## Matching a wanted band gap within crystals that contain aluminium

Among 9 crystals that contain aluminium, I looked for one with a band gap of 6.14 eV, within 0.20 eV. I calculated the band gap with HSE06 in the unnamed code, one candidate at a time. I already had the mean atomic mass of each candidate. The list follows.

| candidate | structure | mean atomic mass (u) |
|---|---|---|
| LaAlO3 | R-3c | 42.78 |
| GaAlAs2 | R3m | 61.64 |
| Al2O3 | R3m | 20.39 |
| Al4SbP3 | P-4m2 | 40.33 |
| AlP | wurtzite | 28.98 |
| AlP | zinc blende | 28.98 |
| Al2GaP3 | Imm2 | 36.10 |
| GaAlP2 | P-4m2 | 39.66 |
| AlN | rock salt | 20.49 |

I chose candidates using a trend from earlier results for crystals that contain aluminium. Within this group, a higher mean atomic mass is mostly accompanied by a smaller band gap.

The first candidate was LaAlO3. Its band gap came out as 4.92 eV. To bring the value up, I turned to a crystal with a lower mean atomic mass. That was Al2GaP3, at 36.10 u, which gave 2.28 eV. With Al2GaP3 the value moved away from the target, which the rule of thumb did not predict. The mean atomic mass is not the whole story, and I continued. To bring the value up, I turned to a crystal with a lower mean atomic mass. That was Al2O3, at 20.39 u, which gave 6.06 eV. That matches the target of 6.14 eV within the tolerance, which makes this crystal the one sought. The search took three runs.